Of 12 point defects in crystals that contain titanium, the one whose maximum gap near the Fermi level equals 1.04 eV to within 0.07 eV is to be identified. Calculations are done singly, with PBEsol using Quantum ESPRESSO. For each candidate, the distance to the site's neighbours is available from earlier work and is summarised here.

```
candidate	crystal structure	defect	mean distance to neighbours (Å)
HfTi2GeO8	P3	12.5% N	1.95
TiSiC2	P3m1	As-doped, cell of 48 atoms	2.34
BaTi2PbO6	Pmm2	8.33% N	2.01
SrTi2PbO6	Pmm2	16.7% N	2.06
Mg2TiO4	Imma	P-doped, cell of 28 atoms	2.42
HfTi3O8	C222	N-doped, cell of 36 atoms	2.05
TiSiO4	F-43m	6.25% F	1.85
Li2TiGeO5	P4/nmm	Bi-doped, cell of 36 atoms	2.13
Sr3HfTi2O9	P-3m1	Bi-doped, cell of 30 atoms	2.17
SrTiO3	Amm2	16.7% Nb	1.97
BaCaTi2O6	Amm2	F-doped, cell of 30 atoms	2.00
BaSrTi2O6	I4mm	F-doped, cell of 40 atoms	2.14
```

Among point defects in crystals that contain titanium, a larger distance to the site's neighbours has in earlier results mostly gone with a smaller maximum gap near the Fermi level, and the selection is made accordingly.

Starting with P-doped Mg2TiO4, the result was 0.93 eV.

As the value is too low, the search moved to a smaller distance to the site's neighbours, choosing As-doped TiSiC2 (2.34 Å). The calculation gave 0.96 eV.

Drawing a straight line through the previous two results pointed to a distance to the site's neighbours of about 2.13 Å. Among those left, Bi-doped Li2TiGeO5 (2.13 Å) was closest. Its result was 2.48 eV.

Too high. Following the rule of thumb, Bi-doped Sr3HfTi2O9 was chosen next for its larger distance to the site's neighbours of 2.17 Å, and it gave 1.09 eV.

The result matches the target of 1.04 eV, so this is the crystal that was looked for. The search took four runs.